### Tuning the lattice parameter c of Lu (hcp) through the pressure

The lattice parameter c of Lu (hcp) is to be brought to 5.14 Å, within 0.01 Å, by choosing the pressure. Calculations use PBEsol in GPAW. Only the settings 0, 2, 4 and 8 GPa are available for calculation.

A first calculation at 0 GPa gives 5.35 Å. The last result was too high. The relevant physical fact is that pressure usually shortens the lattice parameters. Accordingly, 2 GPa was chosen next. This run gave 5.28 Å. The direction was right, but the step was short. At 8 GPa, further on, the result is 5.14 Å. This is within the tolerance. The search is complete.